**Target maximum zone-centre phonon frequency without LO shift for W2SeS3 (P3m1): search over biaxial strain in the (0001) plane**

At which biaxial strain in the (0001) plane does the maximum zone-centre phonon frequency without LO shift of W2SeS3 (P3m1) reach 430.0 cm⁻¹, within 1.0 cm⁻¹? We answer this with PBE+D3(BJ) calculations in VASP. We can run the calculation at -2.4, -1.2, 0, +1.2 and +2.4 %, but not at any other setting.

At +2.4 %, the first result is 418.3 cm⁻¹.

Run one was made at the edge of the available settings. Its value was too low, which leaves settings on one side only. Setting 0 % comes next and gives 430.3 cm⁻¹.

That meets the target of 430.0 cm⁻¹ within the tolerance. The search ends after two runs.

The runs suggest that exactly 430.0 cm⁻¹ corresponds to about +0.06 %.